From a set of 13 crystals that contain arsenic, a crystal with a minimum direct gap of 1.406 eV is sought, with a tolerance of 0.070 eV. The minimum direct gap is computed for one candidate at a time using PBE in Elk. The crystal structures used in these calculations had previously been relaxed with LDA.

The mean atomic mass is already known for each candidate and is listed in the following table.

| candidate | mean atomic mass (u) |
|---|---|
| Al6As5P (P3m1) | 47.29 |
| Ga3As2P (I-4m2) | 65.00 |
| Al6SbAs5 (P3m1) | 54.86 |
| Al3As2P (I-4m2) | 43.63 |
| Al4AsP3 (Amm2) | 34.47 |
| AlBAs2 (R3m) | 46.91 |
| Al3As2P (P3m1) | 43.63 |
| Al2AsP (P-4m2) | 39.96 |
| In3AsP2 (P3m1) | 80.22 |
| In3AsP2 (Imm2) | 80.22 |
| Al2SbAs (R3m) | 62.66 |
| Al3AsP2 (Imm2) | 36.30 |
| AlGaSbAs (P3m1) | 73.35 |

The selection of candidates is guided by earlier results for crystals that contain arsenic, in which a higher mean atomic mass mostly goes with a smaller minimum direct gap.

The search begins with Al3AsP2. Its minimum direct gap is calculated to be 1.552 eV. The target has been exceeded, which calls for a higher mean atomic mass. The next candidate is Al2AsP, with 39.96 u, and the result is 1.426 eV. This is the crystal that was sought, and the search concludes here.